## Which of the crystals that contain sulfur has the desired band gap?

Out of 10 crystals that contain sulfur, we look for a crystal whose band gap comes to 0.78 eV, allowing 0.04 eV. Its band gap is computed candidate by candidate with LDA in Quantum ESPRESSO 7.5. Before these calculations, the crystal structures had been relaxed with a different method, namely r2SCAN+rVV10. The following table gives the known mean atomic mass of each candidate.

<table>
<tr><th>candidate</th><th>structure</th><th>mean atomic mass (u)</th></tr>
<tr><td>BS</td><td>R-3m</td><td>21.44</td></tr>
<tr><td>Sn4Te2Se3S2O</td><td>Pm</td><td>87.26</td></tr>
<tr><td>W2MoS6</td><td>P3m1</td><td>72.89</td></tr>
<tr><td>CdPbS2</td><td>Cm</td><td>95.93</td></tr>
<tr><td>WMo3S8</td><td>Imm2</td><td>60.68</td></tr>
<tr><td>Hf2TeS3</td><td>P3m1</td><td>96.79</td></tr>
<tr><td>Ge4Se3S</td><td>Cc</td><td>69.94</td></tr>
<tr><td>Pd2SiGeS6</td><td>Cm</td><td>50.59</td></tr>
<tr><td>SnS</td><td>Pnma</td><td>75.38</td></tr>
<tr><td>Pt3Te2Se2S2</td><td>P3m1</td><td>118.06</td></tr>
</table>

Among crystals that contain sulfur, a higher mean atomic mass has mostly gone together with a smaller band gap in earlier results, and the search uses this to decide which candidate to try.

The search begins with WMo3S8, which yields 0.86 eV.

Being above the target, the result points toward a higher mean atomic mass, so we calculate Ge4Se3S (69.94 u) and find 0.84 eV.

Drawing a straight line through the two latest results, we expect the target near a mean atomic mass of 97.72 u. The closest remaining candidate is Hf2TeS3 (96.79 u), which yields 0.00 eV.

The linear estimate based on the two most recent results is a mean atomic mass of about 71.86 u. W2MoS6 comes closest among the remaining crystals, at 72.89 u, and gives 0.87 eV.

If the last two results are joined by a straight line, the target falls at a mean atomic mass of about 75.36 u. The nearest candidate still available is SnS, at 75.38 u, with a result of 0.77 eV.

This is within the tolerance around the target of 0.78 eV, so the crystal sought has been found.